Determination of the pressure that sets the lattice parameter c of AlB5N6 (P3m1)

Question: at which pressure does the lattice parameter c of AlB5N6 (P3m1) reach 13.438 Å, within 0.008 Å? Calculations with GFN1-xTB in tblite 0.8.0 are used to answer it. Runs are possible only at the following settings: 0, 3, 6 and 9 GPa.

Run 1 is made at 6 GPa. Result: 13.415 Å. 3 GPa is chosen next because the value so far is too low and pressure usually shortens the lattice parameters. It gives 13.455 Å. Final state of the search: no setting within the tolerance. The results for the neighbouring settings 3 GPa and 6 GPa enclose 13.438 Å. Of the two, 3 GPa comes closest, at 13.455 Å. The straight-line estimate for reaching the target is about 4.3 GPa.